**The formation energy across crystals of space group Pmm2: a search for one value**

Our goal is a formation energy of -3.05 eV/atom, within 0.10 eV/atom, among 12 crystals of space group Pmm2. We compute the formation energy of one candidate after another with MACE-MPA-0 in MACE 0.3.16. The next table collects the mean nearest-neighbour distance for each candidate, as found in earlier calculations.

```
candidate,mean nearest-neighbour distance (Å)
HfSnPb2O6,2.1492
LiHf2AlO6,1.9772
Ga2Cd3Pt3,2.6187
Ti2TaNbCu2Ru2,2.6246
TaNb3C2N2,2.2218
Hf3TiO8,1.9929
LiZr2Hf,3.0733
MnCoCuPd,2.5339
Ag3Sb,2.9775
SrTi2PbO6,1.9972
RhRu3,2.6667
Al2InBSb2As2,2.4056
```

The choice follows a trend seen in earlier results for crystals of space group Pmm2. Those with a larger mean nearest-neighbour distance mostly have a higher formation energy.

1. The first candidate is SrTi2PbO6. It gives -2.89 eV/atom.
2. We need a lower value, so we choose LiHf2AlO6, with a smaller mean nearest-neighbour distance of 1.9772 Å. Its result is -3.06 eV/atom.

So this is the crystal we want. The search takes two runs in total.